# Finding the pressure that gives Ti2V3MoN6 (P3m1) a specified volume per atom

This problem asks for the pressure that brings the volume per atom of Ti2V3MoN6 (P3m1) to 9.011 Å³, within 0.030 Å³. Each run is a PBE calculation in Quantum ESPRESSO. A run may be performed at each of the settings 0, 5, 10 and 15 GPa, but at no other setting.

The search begins at 0 GPa, where the result is 9.236 Å³. The current value is too high. It is known that pressure lowers the volume per atom, so the search continues with 10 GPa, which yields 8.956 Å³. The target falls between the values obtained at 0 GPa and at 10 GPa. A run at 5 GPa, between these settings, gives 9.091 Å³. The search ends without a setting that reaches 9.011 Å³ within the tolerance. Between the neighbouring settings 5 GPa and 10 GPa the target is crossed, but neither result is close enough. Of the two, 10 GPa comes closest with 8.956 Å³. Interpolating linearly gives about 8.0 GPa.